The search concerns 8 point defects in crystals that contain silicon. The aim is to find one with a maximum gap near the Fermi level of 1.37 eV ± 0.10 eV, calculating the candidates one at a time with PBE in VASP. The distance to the site's neighbours of each candidate is known from earlier calculations and is listed below.

| candidate | crystal structure | defect | mean distance to neighbours (Å) |
|---|---|---|---|
| Si2GeO6 | C2 | Bi-doped, cell of 36 atoms | 2.1084 |
| SiGe | Cm | Sb-doped, cell of 36 atoms | 2.6418 |
| Zr3Si3N8 | R3 | B-doped, cell of 28 atoms | 1.7278 |
| Mg4SiSnO8 | F-43m | 6.25% P | 2.1335 |
| CdSiO3 | R32 | Zn-doped, cell of 40 atoms | 1.9160 |
| TiSiO4 | F-43m | 25% Al | 1.7558 |
| Si3Ge5 | P3m1 | Sb-doped, cell of 32 atoms | 2.6558 |
| SiPbB2O6 | R-3 | In-doped, cell of 40 atoms | 2.5402 |

For point defects in crystals that contain silicon, earlier results indicate that the maximum gap near the Fermi level is mostly smaller where the distance to the site's neighbours is larger. This serves as a guide.

The first candidate is Bi-doped Si2GeO6. Its maximum gap near the Fermi level comes out as 3.13 eV. The result exceeds the target. The next candidate should have a larger distance to the site's neighbours, and Sb-doped SiGe, at 2.6418 Å, is chosen. It yields 0.48 eV. A straight line through the last two results puts the target at a distance to the site's neighbours of about 2.4627 Å. Of the remaining candidates, In-doped SiPbB2O6 is nearest, with 2.5402 Å. It gives 2.45 eV. No crystal was found. The distance to the site's neighbours sought lies between 2.5402 Å and 2.6418 Å, according to the results obtained and the rule that directed the search. There is no untried candidate within these bounds. Of the crystals computed in three runs, Sb-doped SiGe came closest, with 0.48 eV.